Here there are 13 crystals of space group P4/mmm, and the goal is the one whose bulk modulus comes to 40.95 GPa, within 7.00 GPa. Each candidate is calculated separately with PET-OMAD-S, using UPET.

Earlier calculations provide the volume per atom for all of the candidates, collected in this table:

```
candidate,volume per atom (Å³)
YSc2AlN4,11.47
Ag2BrCl,21.56
ZrTiC2,11.41
Al2NiOs,12.64
HfTaMo2,17.01
K2PdBr4,33.07
AgPd,15.50
Ag6AsP,16.56
RbN3,19.21
CsAu4Se3,23.83
LiBi,23.09
CuPt,13.23
Na2Mg3P2S,18.82
```

We lean on earlier results for crystals of space group P4/mmm here, which show that those with a larger volume per atom mostly have a lower bulk modulus.

1. The first calculation is for ZrTiC2, and the result is 223.42 GPa.
2. The value lies above the target. A crystal with a larger volume per atom should help, so CsAu4Se3 (23.83 Å³) is next, giving 41.68 GPa.

So the search stops here, since this crystal is the one we were after, found after two runs.